## Drude plasma energy of ZrN (rock salt) as a function of biaxial strain in the (001) plane

We search for the biaxial strain in the (001) plane that brings the Drude plasma energy of ZrN (rock salt) to 8.78 eV. The tolerance is 0.02 eV. All runs use PBEsol in Quantum ESPRESSO. The settings available for runs are 0, +1.2, +2.4 and +3.6 %, and no others.

We start at 0 %. The result is 8.94 eV. The first run sat at the edge of the available settings. Its value came out too high. All remaining candidates lie on one side, and +1.2 % is next. It yields 8.77 eV. This result meets the target. The search stops after two runs. Between the runs, the interpolated setting for exactly 8.78 eV is about +1.13 %.